Dependence of the volume per atom of Al5As2P3 (R3m) on strain along [0001] under uniaxial stress

Calculations with MACE-MPA-0 in MACE 0.3.16 are used to find the strain along [0001] under uniaxial stress at which Al5As2P3 (R3m) attains a volume per atom of 21.931 Å³, to within 0.020 Å³. Calculations are available only at the settings -1, 0, +1 and +2 %.

The search begins at 0 %, where the result is 21.710 Å³.

Physical reasoning fixes the next step. The present value is too low, and stretching a crystal usually gives it more volume, so the search continues with +2 %, giving 21.932 Å³. This is within the tolerance, and the search ends after two runs.